Tuning the volume per atom of As2Te3 (R-3m) by share of As replaced by P

The aim is to find the share of As replaced by P that gives As2Te3 (R-3m) a volume per atom of 25.790 Å³, to within 0.100 Å³. Runs with r2SCAN+D3(BJ) in the unnamed plane-wave code settle the question. Runs are available only at the following settings: 0, 25, 50, 75 and 100 %.

The first calculation is done at 50 % and comes out at 27.060 Å³. Since the result lies above the target and one run says nothing about the trend, a second run is made at 25 %. It yields 27.895 Å³. The result got further from the target, so the next try is at 75 %, on the other side, with a result of 26.969 Å³. Going the same way a bit further, the run at 100 % gives 25.845 Å³. The result lies within the tolerance, and the search is finished.

All runs from this section are collected below, in the order in which they were made.

```
share replaced (%)  volume per atom (Å³)
50                                27.060
25                                27.895
75                                26.969
100                               25.845
```